The question is which of 10 crystals of space group I-4 has an effective hole mass of 1.564 mₑ, within 0.050 mₑ. The effective hole mass was calculated for one candidate at a time, with PBE in VASP.

Listed here is the minimum direct gap of each candidate, as obtained in earlier calculations.

| candidate | minimum direct gap (eV) |
|---|---|
| LuTaSi2O8 | 3.5 |
| Si9C | 1.1 |
| Hf5SiN8 | 1.9 |
| Li2AlGaTe4 | 1.9 |
| Si9Pb | 1.0 |
| ScTaSi2O8 | 3.6 |
| VBi2AsO8 | 2.4 |
| Si9Ge | 1.3 |
| Si9Sn | 1.2 |
| ZrTiSn2O8 | 2.4 |

For crystals of space group I-4, previous results indicate that the minimum direct gap and the effective hole mass tend to rise together: where the minimum direct gap is larger, the effective hole mass is mostly larger as well. This informs the order of candidates.

1. The calculation for Si9C, the first candidate, gives 0.329 mₑ.
2. Since the result is below the target, I chose a crystal with a larger minimum direct gap, namely VBi2AsO8 (2.4 eV), which gave 1.206 mₑ.
3. That is too low, so the next candidate should have a larger minimum direct gap: LuTaSi2O8, at 3.5 eV. It gave 1.536 mₑ.

At 1.536 mₑ, LuTaSi2O8 satisfies the target of 1.564 mₑ, after three runs in total.